Calculations with PBEsol in GPAW 26.7.0 are used to find at which biaxial strain in the (0001) plane the density of SiGe2 (P3m1) equals 4.23 g/cm³, within 0.02 g/cm³. Calculations are available only at 0, +1.5, +3 and +4.5 %.

At 0 %, the first calculation gives 4.37 g/cm³. The value found up to this point is too high. Stretching a crystal usually lowers its density, so the search moves to +3 %, where the result is 4.17 g/cm³. On a straight line through the last two runs, the target falls at roughly +2.1 %. The next run is therefore at +1.5 %, which gives 4.27 g/cm³. No available setting meets the target of 4.23 g/cm³. Its value lies between the results for the neighbouring settings +1.5 % and +3 %, but both miss the tolerance. The nearest is +1.5 %, at 4.27 g/cm³, and a linear interpolation places the target at about +2.1 %.

For reference, the runs are summarized below in the order in which they were performed.

\begin{tabular}{lr}
\hline
strain (\%) & density (g/cm³) \\
\hline
0 & 4.37 \\
3 & 4.17 \\
1.5 & 4.27 \\
\hline
\end{tabular}